The question addressed here is what biaxial strain in the (0001) plane gives RhRu9 (P-6m2) a density of 11.96 g/cm³, within 0.04 g/cm³. It is answered by a sequence of PET-OMat-S calculations in UPET 0.3.1. Calculations are available only at the following settings: -2.4, -1.2, 0, +1.2 and +2.4 %.

At 0 %, the initial calculation yields 12.19 g/cm³. So far the result is too high. It is known that stretching a crystal usually lowers its density. The search therefore moves to +2.4 %, which yields 11.80 g/cm³.

A linear estimate based on the last two results places the target near +1.4 %. The closest setting that can be used is +1.2 %, and it yields 11.98 g/cm³. With this result inside the tolerance, the search is complete after three runs.